Ionisation energy across films with (11-20) faces and the search for a target value

The question here is which of 13 films with (11-20) faces has an ionisation energy of 4.84 eV, within 0.05 eV. The ionisation energy is calculated with r2SCAN in the unnamed plane-wave code, one candidate at a time. The structures used here come from an earlier relaxation with PBEsol, not with the method used for these values.

Here is the band gap of each candidate, as known from earlier calculations:

| candidate | crystal structure | film | band gap (eV) |
|---|---|---|---|
| GaIn3N4(11-20) | R3m | 8.6 Å | 0.685 |
| TaSi3C4(11-20) | P3m1 | 6.3 Å | 0.687 |
| Si4GeC(11-20) | P3m1 | 3.6 Å | 0.735 |
| GaIn2Sb3(11-20) | P3m1 | 4.5 Å | 1.277 |
| GaInSb2(11-20) | P3m1 | 4.5 Å | 1.493 |
| AlAgS2(11-20) | P3m1 | 15.7 Å | 1.996 |
| ZnHg4Te4Se(11-20) | R3m | 9.0 Å | 1.029 |
| In2SbAs(11-20) | R3m | 6.7 Å | 0.456 |
| MgZn4Se4S(11-20) | R3m | 8.0 Å | 2.708 |
| GaInAs2(11-20) | R3m | 8.3 Å | 1.371 |
| In2AsP(11-20) | R3m | 10.6 Å | 1.211 |
| ScInO3(11-20) | R3c | 5.4 Å | 2.661 |
| AlB2AsP2(11-20) | P3m1 | 8.3 Å | 0.203 |

Among films with (11-20) faces, a larger band gap has mostly gone with a higher ionisation energy in earlier results. That helped decide which candidate to try. The first calculation, for Si4GeC(11-20), gave 5.13 eV. Since the result is above the target, I moved to a smaller band gap and took AlB2AsP2(11-20) (0.203 eV), which gave 4.87 eV. That matches the target of 4.84 eV within the tolerance, so this is the crystal I was looking for. It took two runs to find it.